We look for the thickness of a film with (010) faces at which MgZnCdO3 (Cm) has a minimum direct gap of 1.811 eV. A deviation of up to 0.020 eV is accepted. Each run is an r2SCAN+D3(BJ) calculation with the unnamed code. We did not relax the structures again here. They had already been relaxed with PBEsol. The list of possible settings is fixed: 5, 6.6, 8.3 and 10 Å. Runs at other settings are not possible.

Starting point: 6.6 Å. This gives 1.945 eV. The value is above the target. To find the direction, a second run is made at 10 Å. The result is 1.751 eV.

The runs at 6.6 Å and 10 Å lie on either side of the target. A run at 8.3 Å, between them, gives 1.823 eV. That is within the tolerance of the target. The search ends here.